### Screening crystals of space group P4/mmm that contain oxygen for a chosen band gap

One at a time, 13 crystals of space group P4/mmm that contain oxygen are calculated with r2SCAN in the unnamed plane-wave code until one has a band gap of 2.95 eV, within 0.10 eV.

The formation energy of the candidates, taken from earlier calculations, is listed below.

```
candidate    formation energy (eV/atom)
TaPb2BiO6                         -1.62
RbCa2Nb3O10                       -3.01
Zr3SiO8                           -3.06
Sr2ZrPbO6                         -2.69
SrTa2PbO6                         -2.67
Mg2ZrHfO6                         -2.75
Ti2SiPbO6                         -2.20
ZnAl2SiO6                         -1.37
Na2TaNbO6                         -2.79
Y2ScAlO6                          -3.41
LiHf2BiO6                         -2.69
LaYGa2O6                          -2.84
Sr2GaSbO6                         -2.43
```

Earlier results for crystals of space group P4/mmm that contain oxygen show that those with a higher formation energy mostly have lower values of band gap. This guides the choice.

For LiHf2BiO6, the first candidate, the band gap is 2.45 eV.

The value is too low, so RbCa2Nb3O10 is tried next for its lower formation energy of -3.01 eV/atom. It gives 2.09 eV.

The step to RbCa2Nb3O10 went away from the target despite the rule of thumb. Since the formation energy is not all that counts, the search goes on. Since the value is too low, Y2ScAlO6 is tried next for its lower formation energy of -3.41 eV/atom. It gives 2.93 eV.

This crystal is the one looked for, found after three runs.